We are looking among 11 crystals that contain cadmium for one with a band gap of 1.201 eV, to within 0.080 eV. Each candidate is calculated separately with SCAN in VASP 6.6.1. For each candidate, the formation energy is known from earlier calculations and is given in the following table.

| candidate | structure | formation energy (eV/atom) |
|---|---|---|
| Mg2BeCd2HgS6 | Pm | -1.0052 |
| Mg2CdCu | Heusler | -0.1274 |
| TaCdO3 | cubic perovskite | -2.1876 |
| Cd4SeS3 | P3m1 | -0.7499 |
| Zr2CdHgS6 | R32 | -1.1644 |
| ZnCd3N | Pm-3m | 0.5350 |
| MgCdAuSn | F-43m | -0.1076 |
| CsCdF3 | cubic perovskite | -2.7212 |
| CdSiAs2 | I-42d | -0.1676 |
| SrHf2CdO6 | Fm-3m | -3.1417 |
| CdGeAs2 | I-42d | -0.1181 |

Among crystals that contain cadmium, a higher formation energy mostly goes with a smaller band gap, according to earlier results. This tells us where to look first.

We start with MgCdAuSn, which gives 0.000 eV. Below target, so we go to Zr2CdHgS6, whose formation energy is lower at -1.1644 eV/atom. Result: 1.144 eV. That is close enough to 1.201 eV, and this crystal is the one we were after.